Target: linear thermal expansion coefficient at 300 K of 6.34 ×10⁻⁶/K, tolerance 0.40 ×10⁻⁶/K, among 11 crystals with the hcp structure. Linear thermal expansion coefficient at 300 K is computed per candidate, using PBEsol in VASP 6.6.1. Shear modulus of the candidates, from earlier calculations:

```
candidate	shear modulus (GPa)
Sr	6.6
Ti	44.8
Sc	34.4
Zr	31.7
Os	280.1
Hf	56.2
Re	186.2
Au	30.1
Be	156.8
Ir	159.7
Tc	153.9
```

Among crystals with the hcp structure, earlier results link a higher shear modulus to a smaller linear thermal expansion coefficient at 300 K in most cases. The search uses this to pick the next candidate.

Starting point Sr, result 22.04 ×10⁻⁶/K.

Result too high. Next candidate Os, shear modulus 280.1 GPa, higher than before. Result 4.72 ×10⁻⁶/K.

This lies below the target. A crystal with a lower shear modulus is tried next: Ir, at 159.7 GPa. The result is 6.36 ×10⁻⁶/K.

This crystal is the one the search was looking for.